### Matching a volume per atom within crystals that contain zirconium

We search 12 crystals that contain zirconium for a volume per atom of 10.794 Å³ within 0.300 Å³, running r2SCAN in VASP 6.6.1 for one candidate after another. The table below lists the known mean atomic mass for every candidate.

| candidate | mean atomic mass (u) |
|---|---|
| ZrV3N4 (Pm-3m) | 38 |
| KLaZrSnO6 (P-42_1m) | 48 |
| ZrHf3Si3Ge (Pm) | 98 |
| Sr2ZrRuO6 (P4/mmm) | 46 |
| ZrH2 (fluorite) | 31 |
| ZrTi2GeO8 (Cm) | 32 |
| ZrPt3Si2Ge2 (Pm) | 110 |
| Zr2WMo3N6 (Cm) | 62 |
| ZrVC2 (R-3m) | 42 |
| ZrHfSn2O8 (P-1) | 53 |
| Zr3TiN4 (I4/mmm) | 47 |
| Zr2TaC3 (P-3m1) | 67 |

Previous results for crystals that contain zirconium show mean atomic mass and volume per atom rising together in most cases, with a higher mean atomic mass usually paired with a larger volume per atom. This guides the selection. The first candidate is ZrV3N4, with a volume per atom of 9.680 Å³. Since the value is too low, we choose KLaZrSnO6, whose mean atomic mass is higher at 48 u. The result is 13.589 Å³. From a linear estimate, the target lies at a mean atomic mass of about 41 u. Among the candidates left, ZrVC2 is closest with 42 u, giving 10.905 Å³. This is the crystal the search was looking for.